We have 12 crystals of space group Pmm2 and want the one whose estimated Vickers hardness is 3.9 GPa, give or take 0.1 GPa. Each candidate is calculated separately with PET-OMAD-S in UPET. Previous calculations have already provided the volume per atom of all candidates, as shown here:

```
candidate    volume per atom (Å³)
GaInSbAs                     28.4
Ga4SbAs2P                    23.3
GaIn3Sb3P                    30.6
B4SbAs2P                     14.0
Al2Ga2SbAs3                  24.2
InBAsP                       18.6
Si5Sn3                       24.9
AlInSbP                      26.9
In4SbAs2P                    28.9
Al4SbAs2P                    23.6
Ga4SbAs2N                    20.5
Al6Sb3AsP2                   24.9
```

For crystals of space group Pmm2, previous results suggest that the volume per atom and the estimated Vickers hardness tend to move in opposite directions. So a candidate with a larger volume per atom is likely to have a lower estimated Vickers hardness.

Starting with Si5Sn3, the result is 4.4 GPa. Too high. A larger volume per atom should help, so AlInSbP is next, with a volume per atom of 26.9 Å³, and it gives 3.9 GPa. So this crystal is the one, found after two runs.